**A search of crystals with the rock-salt structure for a prescribed minimum direct gap**

This section searches 12 crystals with the rock-salt structure for a minimum direct gap of 6.05 eV within 0.20 eV, calculating one candidate at a time with PW91 in VASP. Values of the mean nearest-neighbour distance are available for every candidate from prior calculations. They are given in the table.

\begin{tabular}{lr}
\hline
candidate & mean nearest-neighbour distance (Å) \\
\hline
KF & 2.70 \\
AlN & 2.03 \\
PbSe & 3.10 \\
LiF & 2.03 \\
CaTe & 3.19 \\
NaBr & 3.01 \\
SrTe & 3.36 \\
PbTe & 3.28 \\
BaTe & 3.53 \\
NaF & 2.35 \\
BaS & 3.22 \\
MgO & 2.12 \\
\hline
\end{tabular}

In earlier results for crystals with the rock-salt structure, the mean nearest-neighbour distance and the minimum direct gap mostly move in opposite directions, a larger mean nearest-neighbour distance corresponding to a smaller minimum direct gap. This trend directs the search.

The first calculation, for BaS, yields a minimum direct gap of 2.29 eV. This is too low, so a crystal with a smaller mean nearest-neighbour distance is taken next: NaF, with a mean nearest-neighbour distance of 2.35 Å. It gives 6.16 eV. This crystal is therefore the one sought, and the search ends.